We search 12 crystals that contain lanthanum for a formation energy of -1.9129 eV/atom, within 0.1000 eV/atom, calculating one candidate after another with PBEsol in SIESTA. The table shows the volume per atom of every candidate, taken from earlier calculations.

| candidate | volume per atom (Å³) |
|---|---|
| LaTaSe4 (Cmc2_1) | 25.4 |
| LaN2 (I4/mmm) | 14.2 |
| LaPb3 (Cu3Au type) | 29.6 |
| SrLaAlO4 (I4mm) | 12.6 |
| LaSc4InN6 (C2/m) | 12.7 |
| La3Au4Sn4 (Immm) | 24.4 |
| LaPt2GePb (Pmm2) | 21.7 |
| LaGa3 (Cu3Au type) | 21.3 |
| La3AgAu3Sn4 (Cm) | 24.4 |
| LaLuO3 (P3m1) | 14.3 |
| LaAlAu2O4 (C2/m) | 14.9 |
| Li3La (P4/mmm) | 26.2 |

The choice follows a trend seen for crystals that contain lanthanum. Earlier results show that a larger volume per atom mostly comes with a higher formation energy.

Starting with SrLaAlO4, we get -3.3765 eV/atom.

Since that is too low, we choose LaPt2GePb, with a larger volume per atom of 21.7 Å³, and obtain -0.6636 eV/atom.

Since that is too high, we choose LaAlAu2O4, with a smaller volume per atom of 14.9 Å³, and obtain -1.9524 eV/atom.

So this crystal is the one we were looking for.